The aim was to identify which of 16 films that contain magnesium had an ionisation energy of 4.9 eV within 0.1 eV. Candidates were calculated one after the other with PBE in SIESTA 5.4.2.

Earlier calculations had provided the band gap for every candidate, as summarised in the following table.

```
candidate,crystal structure,film,band gap (eV)
Mg3Zn2O5(110),I4/mmm,8.6 Å,2.3
MgMnS2(010),Cm,3.6 Å,0.6
MgZnO2(001),I4_1/amd,8.6 Å,1.5
MgO(001),rock salt,17.0 Å,3.8
MgZn3CdGeO6(10-10),–,"10 Å, Ge at the surface",1.5
Mg4CdS5(11-20),R3m,6.1 Å,2.8
MgZn3Cd2O6(100),C2,10.1 Å,1.2
CaMg2Bi2(11-20),P-3m1,7.1 Å,0.4
BaMgAg2O4(001),–,"9 Å, Mg at the surface",0.4
MgZnTe2(11-20),P3m1,11.2 Å,2.3
MgSiO3(100),C2/m,10.4 Å,2.9
MgTa2O6(001),P4_2/mnm,13.9 Å,2.7
MgSnAs2(11-20),R3m,4.3 Å,1.2
MgTe(10-10),wurtzite,11.9 Å,2.5
MgSnTeC(11-20),R3m,3.9 Å,1.3
MgZn3CdHgO6(10-10),–,"10 Å, Hg at the surface",1.3
```

The selection relied on a trend observed earlier for films that contain magnesium: where the band gap was larger, the ionisation energy was mostly higher as well. For CaMg2Bi2(11-20), calculated first, the ionisation energy came out as 4.0 eV. The result fell short of the target, so a candidate with a larger band gap was calculated next. For MgZnO2(001), with 1.5 eV, the result was 4.6 eV. The value lay below the target, and the search moved to a larger band gap. The candidate Mg3Zn2O5(110), with a band gap of 2.3 eV, gave 4.9 eV. This value fell within the tolerance, so the crystal was accepted and the search was concluded.